The task is to pick out, from 10 crystals that contain chromium, a crystal whose elastic constant C11 is 351 GPa within 6 GPa. Each candidate is calculated in turn with MACE-MPA-0, using MACE.

Here is the volume per atom of each candidate, as known from earlier calculations:

| candidate | volume per atom (Å³) |
|---|---|
| La2CrNiO6 (Fm-3m) | 11.879 |
| CrMo3C2N2 (P-3m1) | 9.662 |
| Cr3Ga2Fe3C2 (P-4m2) | 11.204 |
| VCr2WN4 (P3m1) | 8.941 |
| ZrCrN2 (R-3m) | 10.317 |
| Cr2AlB (P6_3/mmc) | 11.518 |
| CrFeNi2 (P4mm) | 11.276 |
| Ti2CrCN2 (P3m1) | 9.103 |
| Cr6AlGa (Pm-3) | 12.274 |
| TiVCrN3 (P3m1) | 8.826 |

Among crystals that contain chromium, a larger volume per atom has mostly gone with a lower elastic constant C11 in earlier results. That helped decide which candidate to try.

1. First came La2CrNiO6. Its elastic constant C11 came out at 274 GPa.
2. That is too low, so the next candidate has a smaller volume per atom: ZrCrN2, with 10.317 Å³. It gave 363 GPa.
3. The result lies above the target. The next candidate was Cr3Ga2Fe3C2, with a larger volume per atom of 11.204 Å³, and it gave 311 GPa.

After three runs, the search has come up empty. Going by the results so far and the rule we used to steer it, the crystal we want should have a volume per atom between 10.317 Å³ and 11.204 Å³, but none of the remaining candidates falls in that range. The closest we got was ZrCrN2, at 363 GPa.